## Searching crystals that contain indium for a given c-axis phonon-limited electron mobility at 300 K

There are 16 crystals that contain indium to choose from. We look for one with a c-axis phonon-limited electron mobility at 300 K of 932.91 cm²/(V s), within 70.00 cm²/(V s), calculating one candidate at a time with PBEsol in Quantum ESPRESSO. For the mobility, the bands were fitted to HSE06 in VASP, and the electron–phonon couplings come from a GGA in Quantum ESPRESSO.

The following table gives the effective electron mass of the candidates. The values come from earlier calculations.

```
candidate	structure	electron mass (mₑ)
InAlN2	R3m	0.13
InBN2	P-4m2	0.16
GaInP2	R3m	0.08
KInS2	R-3m	0.21
YInN2	P3m1	0.12
YInSeS	R3m	0.54
GaInP2	P-4m2	0.08
Al2InN3	P3m1	0.20
Al2InN3	P-3m1	0.36
Al2InBN4	P-42m	0.27
ScGaInN3	P3m1	0.37
ScInN2	P-4m2	0.27
InBSbP	R3m	0.32
ScAlIn2N4	R3m	0.38
Al2GaInN4	R3m	0.18
AlInO3	R3m	0.26
```

Among crystals that contain indium, a larger effective electron mass has in earlier results mostly gone together with a lower c-axis phonon-limited electron mobility at 300 K. The search draws on this tendency.

The first candidate is GaInP2 (P-4m2). Its c-axis phonon-limited electron mobility at 300 K comes out as 2324.34 cm²/(V s). Since the value is too high, the next candidate should have a larger effective electron mass. For Al2InN3 (P-3m1) (0.36 mₑ), the result is 518.01 cm²/(V s). A linear estimate gives an effective electron mass of about 0.30 mₑ for the target. Of the candidates left, InBSbP lies closest, at 0.32 mₑ. It gives 329.26 cm²/(V s). With InBSbP, the search moves away from the target. The effective electron mass clearly does not account for everything. We proceed nonetheless. Since the value is too low, the next candidate should have a smaller effective electron mass. For Al2InN3 (P3m1) (0.20 mₑ), the result is 927.58 cm²/(V s). This meets the target of 932.91 cm²/(V s) within the tolerance. The crystal sought has been found after four runs.